### Target mean nearest-neighbour distance of Sr3ZrTi2O9 (P4/mmm) and the biaxial strain in the (110) plane that yields it

Calculations with MACE-MPA-0 in MACE determine at which biaxial strain in the (110) plane the mean nearest-neighbour distance of Sr3ZrTi2O9 (P4/mmm) comes to 2.1450 Å within 0.0010 Å. The available settings are limited to -1, 0, +1 and +2 %.

We start at -1 % and obtain 2.1353 Å.

We know that stretching a crystal usually moves its atoms apart. As the present value is too low, the search continues with 0 % and obtains 2.1448 Å. The search therefore ends after two runs, since the result falls within the tolerance.